Which of 8 crystals that contain vanadium had a volume per atom of 10.6 Å³, within 0.1 Å³? To find out, we calculated the volume per atom of one candidate at a time, using SevenNet-0 in SevenNet.

To guide the search, we used the mean atomic mass, which was already known for all candidates. The table below gives it.

\begin{tabular}{lr}
\hline
candidate & mean atomic mass (u) \\
\hline
Ca2VRhO6 (P4/mmm) & 33.00 \\
VNiSi (half-Heusler) & 45.91 \\
HfVO4 (P-42\_1m) & 48.90 \\
TiV3O8 (Immm) & 27.39 \\
TaV2MoSe6 (R3) & 85.26 \\
V2AlO4 (Imma) & 27.55 \\
Ta3VC4 (Cmmm) & 80.23 \\
Ti3VO8 (C2/m) & 26.88 \\
\hline
\end{tabular}

Among crystals that contain vanadium, a higher mean atomic mass had mostly gone together with a larger volume per atom in earlier results. This pattern helped us decide which candidate to try.

The search started with VNiSi. The calculation gave 13.6 Å³. The last value was too high, so we looked for a lower mean atomic mass. With 26.88 u, Ti3VO8 fit, and it gave 10.6 Å³. This crystal met the target of 10.6 Å³ within the tolerance, so we stopped.